Stillinger-Weber calculations in LAMMPS, done one candidate at a time, are used to find which of 10 crystals of space group P31m has a Debye temperature within 5.0 K of 208.1 K.

The volume per atom of each candidate is known from earlier calculations and is listed in the table below.

| candidate | volume per atom (Å³) |
|---|---|
| ZnCd5SeS5 | 24.4 |
| Zn6Cd6TeSe2S9 | 23.4 |
| Zn6Te5S | 26.8 |
| Zn6Te5Se | 27.3 |
| Zn3Cd2HgTe3Se3 | 27.8 |
| Zn3Hg3Te2Se3S | 26.7 |
| Cd3Hg3Te2SeS3 | 28.2 |
| Cd5HgSeS5 | 25.3 |
| Zn3CdHg2Te3Se3 | 27.7 |
| Hg6Te3SeS2 | 29.6 |

We can use a trend from earlier results for crystals of space group P31m: those with a larger volume per atom mostly show a lower Debye temperature.

Starting with ZnCd5SeS5, we obtain 323.3 K.

The result is too high. Going to a larger volume per atom leads us to Zn3Cd2HgTe3Se3 (volume per atom 27.8 Å³), with a result of 210.5 K.

This matches the target of 208.1 K within the tolerance, so this crystal is the one we were looking for, found after two runs.